Adjusting the biaxial strain in the (0001) plane to reach a target density in CaAl9Pt2 (P6/mmm)

Here it is shown how the biaxial strain in the (0001) plane can be found at which the density of CaAl9Pt2 (P6/mmm) equals 4.935 g/cm³ to within 0.008 g/cm³. Each run is a calculation with PBE in VASP. For this question, the settings at which runs can be carried out are -2, -1, 0, +1 and +2 %, and no others.

First, the calculation is run at +1 %, giving 4.829 g/cm³. A value that is too low has been obtained. As stretching a crystal usually lowers its density, the next run is made at 0 %. This run yields 4.879 g/cm³. If a straight line is drawn through the last two results, the target is reached at about -1.1 %. The run is made at the nearest available setting, -1 %, and gives 4.930 g/cm³. The required accuracy has been reached, and the search is finished with three runs.